# Screening of crystals of space group Im-3m for a given mean nearest-neighbour distance

The goal is a crystal with a mean nearest-neighbour distance of 2.532 Å, within 0.020 Å. The candidates are 10 crystals of space group Im-3m. We compute them one after another with PBE in VASP. We list the candidates together with their known mean atomic masses.

| candidate | mean atomic mass (u) |
|---|---|
| GeAs3 | 74.3 |
| BaSr3Hf4O12 | 65.3 |
| Au5W3 | 192.0 |
| Al4Ni3Rh | 48.4 |
| Al4NiCu3 | 44.7 |
| Li3MgAg4 | 59.6 |
| Sr4Zr3TiO12 | 43.2 |
| Zr4Co7Ge6 | 71.4 |
| Li3AgF4 | 25.6 |
| Al4Co3Rh | 48.5 |

Among crystals of space group Im-3m, those with a higher mean atomic mass mostly have a larger mean nearest-neighbour distance, according to earlier results. The search uses this trend.

We compute Sr4Zr3TiO12 first and obtain 2.208 Å.

The result undershoots. A higher mean atomic mass should help, so we take GeAs3 (74.3 u). It returns 2.726 Å.

We draw a straight line through the last two results. It places the target near a mean atomic mass of 62.7 u. The nearest remaining candidate, BaSr3Hf4O12 at 65.3 u, gives 2.246 Å.

The value lies below the target, so we move to a higher mean atomic mass. Zr4Co7Ge6 has 71.4 u and gives 2.521 Å.

The target, 2.532 Å, is thus met by this crystal. In total the search took four runs.